A target mean nearest-neighbour distance of 2.6482 Å for MgSiAs2 (R-3m), within 0.0020 Å, is approached by varying the biaxial strain in the (0001) plane, with each run computed using PBE in GPAW. No settings other than 0, +1, +2 and +3 % were available for the calculations.

The search is started at 0 %, where 2.6254 Å is obtained. +1 % was tried next, because the value so far was too low and stretching a crystal usually moves its atoms apart. It gave 2.6368 Å.

Linear estimation based on the last two runs gives a setting of about +2.0 %. The run at +2 %, the closest available, results in 2.6475 Å. The tolerance is therefore satisfied, and the search was completed after three runs.

A complete list of the runs, in order of execution, is provided in the following table.

| strain (%) | mean nearest-neighbour distance (Å) |
|---|---|
| 0 | 2.6254 |
| 1 | 2.6368 |
| 2 | 2.6475 |